Which of 12 crystals of space group Cm has a band gap of 4.51 eV, within 0.20 eV? The band gap is calculated with r2SCAN+rVV10 in VASP, one candidate at a time. Before these calculations, the structures had been relaxed with PBEsol. The following table gives the mean atomic mass, known in advance, for all candidates:

| candidate | mean atomic mass (u) |
|---|---|
| Ge3TeSeS | 76 |
| NbWAsP3 | 74 |
| Zn2SnO3 | 50 |
| Ni3Sn2Bi2 | 119 |
| AlGaB2N4 | 22 |
| ScAl2GaO6 | 26 |
| Al4Sb2AsP | 57 |
| MgZn2O3 | 34 |
| Ga3AlN4 | 37 |
| Ti3VC2N2 | 31 |
| V4AlPd2Bi | 82 |
| MgZnO2 | 30 |

Earlier results for crystals of space group Cm show that a higher mean atomic mass mostly goes with a smaller band gap. This guides the choice among these candidates.

1. First comes Zn2SnO3. The calculated band gap is 1.56 eV.
2. The result is below the target, so we pick a crystal with a lower mean atomic mass. This is AlGaB2N4, with 22 u. It yields 4.41 eV.

The result matches the target within the tolerance. The search ends with this crystal after two runs.